### Finding the biaxial strain in the (010) plane that gives MnFe3 (Pmm2) the wanted Fermi velocity

The question is simple to state: what biaxial strain in the (010) plane gives MnFe3 (Pmm2) a Fermi velocity of 3.041 ×10⁵ m/s, to within 0.007 ×10⁵ m/s? Calculations with PW91 in SIESTA provide the answer. I can only run the calculation at the following settings: -1.6, -0.8, 0, +0.8 and +1.6 %.

The first run, at 0 %, gives 2.969 ×10⁵ m/s. The value is too low. With only one run I cannot tell in which direction to move, so I try -1.6 % next and obtain 3.044 ×10⁵ m/s. That meets the tolerance, and the search is complete.